Which of 11 crystals that contain indium reaches a minimum optical phonon frequency of 43.7 cm⁻¹ within 2.0 cm⁻¹? I address this with PBEsol calculations in the unnamed code, one candidate after another. From earlier calculations, I have the following values of bulk modulus for the candidates.

| candidate | structure | bulk modulus (GPa) |
|---|---|---|
| In3AsN2 | I-4m2 | 97.4 |
| InAu2 | I4/mmm | 113.2 |
| GaIn6Sb7 | R3 | 43.9 |
| AlIn2AsP2 | Cm | 68.8 |
| La2ScInO6 | P2_1/c | 160.1 |
| Y3InN | Pm-3m | 94.3 |
| GaIn2AsP2 | Cm | 67.4 |
| GaIn6As7 | R3 | 57.2 |
| GaIn5Sb6 | P3m1 | 43.1 |
| GaIn6P7 | R3 | 69.0 |
| InPd5 | P-62m | 182.9 |

Earlier results for crystals that contain indium show that those with a higher bulk modulus mostly have a higher minimum optical phonon frequency. I use this trend to guide the choice of the next candidate. GaIn5Sb6 is calculated first and gives 22.1 cm⁻¹. Since the value is too low, the next candidate should have a higher bulk modulus. I take Y3InN (94.3 GPa), which yields 114.0 cm⁻¹. A straight line through the last two results puts the target at a bulk modulus of about 55.1 GPa. Of the remaining candidates, GaIn6As7 (57.2 GPa) comes closest and gives 54.8 cm⁻¹. The last two results, joined by a straight line, place the target at a bulk modulus of roughly 50.2 GPa. I take GaIn6Sb7, whose bulk modulus of 43.9 GPa is closest, and obtain 44.0 cm⁻¹. The value agrees with 43.7 cm⁻¹ within the tolerance, so this crystal is the answer to the search.